Among 13 crystals of three elements, we look for one with an elastic constant C11 of 215.1 GPa, to within 10.0 GPa. Calculations use PET-OMat-S in UPET 0.3.1, one candidate per run.

The table below lists the volume per atom for each candidate, taken from earlier calculations.

| candidate | structure | volume per atom (Å³) |
|---|---|---|
| ZnBe4Ag | F-43m | 10.4 |
| TaVIr2 | P4/mmm | 15.0 |
| LaZn3C2 | P6/mmm | 14.1 |
| Nb4V2C3 | P-3m1 | 13.2 |
| Hf2TaSi2 | P4/mbm | 17.3 |
| CaAl2S4 | spinel | 21.3 |
| ZrTaN2 | P-3m1 | 11.8 |
| Ta2VOs | Heusler | 15.9 |
| CuPbP2 | I-42d | 22.8 |
| CaIr2O6 | P-31m | 13.3 |
| LiAl3Ni12 | P4/mmm | 11.1 |
| Li2CdPb | Heusler | 20.2 |
| MnCuSe2 | P3m1 | 22.4 |

Earlier results for crystals of three elements show that those with a larger volume per atom mostly have a lower elastic constant C11. We use this to guide the choice.

1. Candidate one: LaZn3C2. Result: 174.5 GPa.
2. The result is below the target, which points to a crystal with a smaller volume per atom. For Nb4V2C3, with a volume per atom of 13.2 Å³, the value obtained is 381.8 GPa.
3. A straight line through the last two results puts the target at a volume per atom of about 13.9 Å³. Of the remaining candidates, CaIr2O6 comes closest, with 13.3 Å³, and gives 208.7 GPa.

This crystal meets the target, and the search ends after three runs.